Identification of a crystal of prescribed mean nearest-neighbour distance among crystals that contain chromium

To find which of 12 crystals that contain chromium has a mean nearest-neighbour distance of 2.170 Å within 0.020 Å, calculations with PBE in VASP were carried out candidate by candidate. For all candidates, the mean atomic mass is known in advance, as listed below.

| candidate | mean atomic mass (u) |
|---|---|
| Zr3Ti3CrN7 (Cm) | 41 |
| Cr2Al (I4/mmm) | 44 |
| Cr3Se4 (C2/m) | 67 |
| CrPd3 (R-3m) | 93 |
| CrCuAsI (R3m) | 79 |
| TaCr2 (cubic Laves) | 95 |
| CrS2 (I-42d) | 39 |
| MgCrF4 (Cmmm) | 25 |
| Pr2VCrO6 (P4/mmm) | 48 |
| Cs2CrAgCl6 (P-3m1) | 64 |
| Zr2HfCrN4 (P4mm) | 59 |
| Cr2GaCo (Heusler) | 58 |

The selection was guided by earlier results for crystals that contain chromium, in which a higher mean atomic mass is mostly accompanied by a larger mean nearest-neighbour distance.

A value of 2.645 Å was obtained for the first candidate, CrPd3. The target having been exceeded, Cr2Al was chosen for its lower mean atomic mass of 44 u. Its calculation gave 2.460 Å. As the value exceeded the target, MgCrF4, whose mean atomic mass is lower at 25 u, was calculated next and gave 2.003 Å. A straight line through the last two results indicates a mean atomic mass near 32 u. Among those left, CrS2 (39 u) is nearest and gave 2.179 Å. The search was accordingly concluded, this crystal being the one that was looked for.